Among 9 crystals that contain gallium, we look for a minimum direct gap of 5.27 eV with a tolerance of 0.20 eV. The minimum direct gap of each candidate is calculated with HSE06@PBE in GPAW 26.7.0, one at a time. The crystal structures were relaxed beforehand with a different method, PBEsol.

The mean atomic mass is known for all candidates and is given below.

```
candidate,structure,mean atomic mass (u)
AlGaO3,R32,28.9
Ca2TaGaN4,P4mm,48.4
Zr2GaTlO6,Amm2,55.3
AlGa3O6,R3,33.2
LiGaO2,I4_1/amd,27.2
Al2GaP3,Cc,36.1
Ga3In5Se8,C2,88.4
AlGa2As3,Cm,65.2
CaLiGaP2,I-4m2,35.7
```

Among crystals that contain gallium, a higher mean atomic mass mostly goes with a smaller minimum direct gap, as earlier results show. We use this to choose among the candidates.

1. Candidate 1 is CaLiGaP2, with a calculated minimum direct gap of 1.60 eV.
2. To raise the result, we choose a lower mean atomic mass. The candidate AlGaO3 (28.9 u) gives 5.96 eV.
3. This is too high, so the next candidate should have a higher mean atomic mass. We take AlGa3O6, whose mean atomic mass is 33.2 u. It gives 5.23 eV.

No further crystals need to be checked, because this result is within the tolerance. This crystal is the one that was looked for.